### Matching a wanted density of states near the Fermi level among films with (10-10) faces that contain nickel

The question is which of 9 films with (10-10) faces that contain nickel has a density of states near the Fermi level of 0.43 states/eV per atom, within 0.03 states/eV per atom. The density of states near the Fermi level is calculated with r2SCAN in the unnamed plane-wave code, for one candidate at a time.

The table below lists the mean nearest-neighbour distance of each candidate. These values come from earlier calculations.

| candidate | crystal structure | film | mean nearest-neighbour distance (Å) |
|---|---|---|---|
| Nb2Al3Ni(10-10) | P6_3/mmc | 4.4 Å | 2.510 |
| Ni2Cu7(10-10) | P-31m | 3.7 Å | 2.389 |
| HfGaNi(10-10) | P-62m | 17.6 Å | 2.538 |
| ThInNi(10-10) | P-62m | 6.3 Å | 2.755 |
| MgGa3Ni4(10-10) | R-3m | 5.9 Å | 2.396 |
| FeCo8Ni3(10-10) | P-31m | 11.1 Å | 2.401 |
| NiCu(10-10) | R-3m | 6.4 Å | 2.410 |
| CoNiSi4(10-10) | R-3m | 4.4 Å | 2.254 |
| NiRu4(10-10) | – | 12 Å, Ni at the surface | 2.565 |

Among films with (10-10) faces that contain nickel, the mean nearest-neighbour distance and the density of states near the Fermi level mostly rise together. So a larger mean nearest-neighbour distance points to a higher density of states near the Fermi level. This guides the next choice.

CoNiSi4(10-10) is the first candidate. Its density of states near the Fermi level is 0.39 states/eV per atom. Since this is too low, Ni2Cu7(10-10) is chosen next. Its mean nearest-neighbour distance, 2.389 Å, is larger. It gives 0.41 states/eV per atom. This is the crystal that was looked for. The search ends here.